At what strain along [0001] under uniaxial stress does the density of NaAlPt3 (P6/mmm) reach 11.967 g/cm³, within 0.010 g/cm³? We answer this with PBE calculations in VASP. Calculations can only be run at the following settings: -2, -1, 0, +1 and +2 %.

At −2 % the result is 12.133 g/cm³. So far the result is too high, and stretching a crystal usually lowers its density. That points to −1 %, which gives 12.077 g/cm³. Linearly, the target should lie near +1.0 %. The closest setting available is +1 %, and it gives 11.966 g/cm³. That is within the tolerance of the target, so the search stops here.